### Selection among crystals of space group Im-3m by Debye temperature

The aim is to identify, among 8 crystals of space group Im-3m, a crystal whose Debye temperature is 580.5 K within 10.0 K. Candidates are calculated sequentially with PBEsol, using VASP.

Earlier calculations give the following values of volume per atom for the candidates.

\begin{tabular}{lr}
\hline
candidate & volume per atom (Å³) \\
\hline
K4BrCl3 & 27.3 \\
Sc4Cu3Ag & 17.4 \\
Ti4FeRe3 & 14.2 \\
Ga4CoIr3 & 13.3 \\
Sc3AlIr4 & 15.5 \\
Y4Cd3Hg & 24.9 \\
Ti4Fe3Re & 13.1 \\
Al4Co3Os & 11.9 \\
\hline
\end{tabular}

Within crystals of space group Im-3m, earlier results associate a larger volume per atom mostly with a lower Debye temperature, which guides the choice.

1. The first candidate is Y4Cd3Hg, with a calculated Debye temperature of 221.9 K.
2. The result is too low. The next candidate therefore has a smaller volume per atom: Al4Co3Os, at 11.9 Å³, which gives 579.0 K.

This meets the target within the tolerance, and the crystal sought is thus identified.